Finding a crystal with a chosen band gap among crystals of space group R3m

Among 11 crystals of space group R3m, I want one whose band gap is 2.22 eV, within 0.30 eV. I run G0W0@PBE in VASP 6.6.1, one candidate after another. Structural relaxation was done separately, with PBEsol.

The mean atomic mass of each candidate is already known:

| candidate | mean atomic mass (u) |
|---|---|
| ScZnGaO4 | 34.87 |
| AlTlAsP | 84.31 |
| RbBrO3 | 42.67 |
| Tl3SbTe3 | 159.67 |
| AlInSbAs | 84.62 |
| GeSiC2 | 31.18 |
| KNO3 | 20.22 |
| Ga2AsP | 61.34 |
| Al5As4P | 46.56 |
| LiCNO | 12.24 |
| KCNO | 20.28 |

For crystals of space group R3m, I know from earlier results that the band gap is mostly smaller when the mean atomic mass is higher. I pick candidates accordingly. First candidate: KCNO. Result: 7.50 eV. Too high. Moving to a higher mean atomic mass, the next choice is AlTlAsP (84.31 u), which yields 0.66 eV. Linear estimate: the target lies near a mean atomic mass of 69.71 u. The closest remaining candidate is Ga2AsP (61.34 u), which gives 1.85 eV. The last two results, joined by a straight line, point to a mean atomic mass of about 54.20 u. I pick Al5As4P, at 46.56 u, and get 2.03 eV. That matches 2.22 eV, so the search ends here.